Finding the biaxial strain in the (0001) plane that gives SrCeO3 (P3m1) the desired minimum direct gap

Calculations with B3LYP in VASP were used to determine at which biaxial strain in the (0001) plane the minimum direct gap of SrCeO3 (P3m1) comes to 3.713 eV, within 0.009 eV. Before these calculations, all structures were relaxed with PBE. Runs are available at 0, +0.8, +1.6 and +2.4 % and at no other settings, which means the setting in question can only be one of these.

A first calculation at +2.4 % yields 3.597 eV. The first run sat at one end of the available settings, and its value came out too low. That left settings on one side only, so the search moved to +0.8 %, which gave 3.715 eV.

Since the value is within the tolerance, the search ends at this run, having used two runs in total. An interpolation between the runs places the exact value of 3.713 eV at roughly +0.827 %.